Share of As replaced by P as a handle on the cohesive energy of BAs (wurtzite)

Task: find the share of As replaced by P at which the cohesive energy of BAs (wurtzite) reaches 5.39 eV/atom, within 0.03 eV/atom. Each trial is a PBEsol calculation in VASP 6.6.1. Before these calculations, the structures had been relaxed with another method, HSE06. Keep in mind that calculations are possible at 0, 50, 75 and 100 % only.

The first run, at 100 %, gives 5.72 eV/atom.

Since the starting setting was an extreme one and its result came out too high, the search can only move in one direction. Trying 75 % gives 5.54 eV/atom.

Drawing a straight line through the last two results gives an estimate of about 54 %. We run at 50 %, the nearest available setting, and get 5.38 eV/atom.

That is close enough to 5.39 eV/atom to lie within the tolerance, so the search stops after three runs.